The mean nearest-neighbour distance of Al2GaP3 (Cc) depends on the biaxial strain in the (010) plane. We look for the setting that gives 2.4111 Å, within 0.0009 Å. Each run uses GFN1-xTB in tblite. We can run the calculation only at 0, +1.2, +2.4 and +3.6 %.

The first run, at +2.4 %, gives 2.4163 Å. Physics points the way here: stretching a crystal usually moves its atoms apart. With the value too high, we pick +1.2 %. The result is 2.4106 Å. We are within the tolerance now, and the search stops after two runs. An interpolation gives about +1.31 % for exactly 2.4111 Å.